# Searching phosphorus-doped crystals for a target gap between filled and empty levels

Which of 15 phosphorus-doped crystals has a gap between filled and empty levels of 1.0 eV, within 0.1 eV? We calculated the gap between filled and empty levels for one candidate at a time with r2SCAN in the unnamed plane-wave code.

Earlier calculations give the change in volume per atom of each candidate:

```
candidate   crystal structure                                                              defect  change in volume (%)
BiVO4                I4_1/amd                                           P-doped, cell of 36 atoms                   6.2
BaGeB2O6                  R-3                                           P-doped, cell of 40 atoms                   3.9
Ba2LaNbO6                C2/m                                           P-doped, cell of 40 atoms                   3.3
Si2Ge2SnC                P3m1   P-doped, −2% biaxial strain in the (0001) plane, cell of 24 atoms                  -0.2
WMo2Si6                  C222                                           P-doped, cell of 36 atoms                   0.1
Sr3V2O8                  R-3m                                           P-doped, cell of 52 atoms                   3.8
BC2N                   P222_1  P-doped, −0.8% biaxial strain in the (010) plane, cell of 32 atoms                   2.2
PtSn3SeS7                 R3m                                           P-doped, cell of 48 atoms                   0.2
Ca2SnO4                  Pbam                                           P-doped, cell of 28 atoms                   5.5
MgZnO2                   P3m1                                           P-doped, cell of 36 atoms                   4.2
NbInO4                   P2/c                                           P-doped, cell of 24 atoms                   7.1
Zn2GaAgSe4              I-42m                                           P-doped, cell of 32 atoms                  -0.9
LaGaS2O                  Pbcm                                           P-doped, cell of 40 atoms                   3.6
CaTiGeO5                 C2/c                                           P-doped, cell of 32 atoms                   4.1
CdCu2SnS4               I-42m                                           P-doped, cell of 32 atoms                   0.1
```

For phosphorus-doped crystals, earlier results show that a larger change in volume per atom mostly goes with a larger gap between filled and empty levels. The choice of candidate follows this. Starting with P-doped Si2Ge2SnC, we obtain 0.0 eV. Since the value falls short, we chose P-doped Sr3V2O8, with a larger change in volume per atom of 3.8 %, and obtained 1.0 eV. So this is the one, and the search is complete after two runs.